**Search over pressure for a target density of states at the Fermi level in TiMo (Cmmm)**

Using VASP with PBE, we look for the pressure at which the density of states at the Fermi level of TiMo (Cmmm) comes to 1.065 states/eV per atom, to within 0.007 states/eV per atom. Sampling is restricted to 0, 4, 8, 12 and 16 GPa, with nothing in between.

The search begins at 0 GPa, with a result of 1.207 states/eV per atom. Too high: that was the outcome of the first run, made at the end of the available range. With the search now confined to one side, 4 GPa is tried next and gives 1.164 states/eV per atom. A straight line through the last two runs reaches the target at about 13.2 GPa. The nearest available setting, 12 GPa, gives 1.094 states/eV per atom. Following a straight line through the last two runs leads to about 15.3 GPa. At 16 GPa, nearest to that, the result is 1.066 states/eV per atom. The target of 1.065 states/eV per atom is met within the tolerance, and the search is complete after four runs.